At which pressure does the maximum zone-centre phonon frequency without LO shift of KI (rock salt) come to 129.4 cm⁻¹, within 3.0 cm⁻¹? This is answered with calculations in VASP 6.6.1, using PBEsol. The only settings that can be computed are 0, 1, 2, 3 and 4 GPa.

The first setting tried is 0 GPa. The calculation gives 99.2 cm⁻¹.

The first run was made at a setting at one end of the range, and its value was too low, so only settings on one side remain. The next run therefore uses 2 GPa, which gives 129.8 cm⁻¹.

That meets the target of 129.4 cm⁻¹. No further runs are needed.